The question is which biaxial strain in the (0001) plane brings the birefringence of GeO2 (P3_221) to 0.0397, within 0.0010. It is answered with PBE in VASP 6.6.1. Values are available at -1.2, 0, +1.2 and +2.4 %. Other settings have no entries.

We start at 0 %. This gives 0.0310. This is too low. One run does not show which way to go, so a second run is made at +1.2 %. It gives 0.0227. A linear estimate places the target at about -1.3 %. So the next run is at -1.2 %, which gives 0.0393. This is within the tolerance. The search ends here.